The question is which of 10 crystals that contain germanium has a minimum direct gap of 1.371 eV, within 0.090 eV. The minimum direct gap is calculated for one candidate at a time with LDA in VASP. Each candidate's mean atomic mass, known beforehand, appears in the table below.

| candidate | structure | mean atomic mass (u) |
|---|---|---|
| ZrHf2Ge3O9 | P4/mmm | 54.0 |
| ZrHf2GeO8 | Amm2 | 54.1 |
| GeSe2 | Fdd2 | 76.9 |
| ZrSiGe2O6 | P4/mmm | 36.1 |
| Si3GeO8 | Immm | 23.7 |
| Sc2GeTe2Se2 | Imm2 | 82.2 |
| Si2GeSnO8 | Pmmm | 31.3 |
| Si4GeSn5 | Imm2 | 77.9 |
| GeSnC6 | P-42m | 32.9 |
| Y2Ge2O5 | P-3m1 | 44.8 |

Guiding the choice is a trend seen in earlier results for crystals that contain germanium, where a higher mean atomic mass mostly goes with a smaller minimum direct gap.

First in line is Si3GeO8, whose minimum direct gap is 3.901 eV.

Too high. Next comes GeSe2, whose mean atomic mass is higher, at 76.9 u, and its result is 1.363 eV.

Here the search stops, since this crystal meets the target within the tolerance.